AlGaCu2O4 (P-3m1): finding the biaxial strain in the (0001) plane that gives the wanted minimum direct gap

At what biaxial strain in the (0001) plane does AlGaCu2O4 (P-3m1) get a minimum direct gap of 2.035 eV, within 0.005 eV? Calculations with PW91 in FLEUR answer that. Before these runs, all structures were relaxed with PBE. Settings other than -3, -2, -1 and 0 % could not be run, so only those values are covered.

At 0 %, the first calculation comes out at 1.960 eV.
With the first run at the end of the range already too low, the search could only move one way. Running -1 % gave 2.002 eV.
The last two results, joined by a straight line, hit the target at roughly -1.8 %. So next is -2 %, giving 2.038 eV.
That is within tolerance of the target, so the search stops here.

Here are all the runs described above, in the order I made them:

| strain (%) | minimum direct gap (eV) |
|---|---|
| 0 | 1.960 |
| -1 | 2.002 |
| -2 | 2.038 |